The lattice parameter b of Li4MgZnSiGeO8 (Pm) should come to 6.3672 Å (tolerance 0.0010 Å). The pressure is varied, and each setting is calculated with rigid-ion Morse in LAMMPS. Calculations are limited to 0, 1.5, 3, 4.5 and 6 GPa.

First run at 3 GPa: 6.3520 Å.

Current value too low. As pressure usually shortens the lattice parameters, 0 GPa is the setting to try now. It gives 6.3673 Å.

That is within the tolerance of the target, so the search stops here.

By interpolation, the 6.3672 Å mark falls near 0.02 GPa.